The aim is to find the biaxial strain in the (010) plane that gives Ni2PdPtSi4 (Pm) a density of 8.495 g/cm³, within 0.010 g/cm³. This is worked out with a series of calculations using LDA in GPAW 26.7.0. The possible settings are -2, -1, 0, +1 and +2 %. Runs at other values are not an option.

We start at 0 % and get 8.439 g/cm³. Physics gives a clear hint here, since stretching a crystal usually lowers its density. As the value so far is too low, the next step is -2 %, which yields 8.562 g/cm³.

The linear estimate from the last two runs is about -0.9 %. The nearest setting to that is -1 %, and the run there gives 8.496 g/cm³. That is close enough, and the search ends.